Among 14 crystals of space group R-3m that contain nitrogen, the task is to identify a crystal whose elastic constant C11 equals 314.77 GPa within 10.00 GPa. Each candidate in turn is calculated with PET-OMat-S in UPET.

Earlier calculations give the volume per atom for each candidate, as shown in the following table.

| candidate | volume per atom (Å³) |
|---|---|
| Y2CN | 15.607 |
| Ti4MoN5 | 9.695 |
| HfTa2Nb2N5 | 11.080 |
| Nb2Ru3N5 | 10.218 |
| ZrMoN2 | 11.021 |
| In2CN | 13.567 |
| In2SN | 17.484 |
| In2TeN | 20.950 |
| In2SeN | 18.709 |
| Hf3Mo2N5 | 11.082 |
| Zr4HfC2N3 | 12.439 |
| SrHfN2 | 14.435 |
| Hf5GeN8 | 12.898 |
| Si5GeN8 | 8.717 |

Earlier results suggest a useful rule for crystals of space group R-3m that contain nitrogen: where the volume per atom is larger, the elastic constant C11 is mostly lower. The search followed this rule in choosing candidates. Starting with In2SeN, the calculated elastic constant C11 is 134.51 GPa. This is too low, so a crystal with a smaller volume per atom is tried next: SrHfN2, whose volume per atom is 14.435 Å³. It gives 312.08 GPa. With this result the search is complete: this crystal is the one that was looked for, and it took two runs to find it.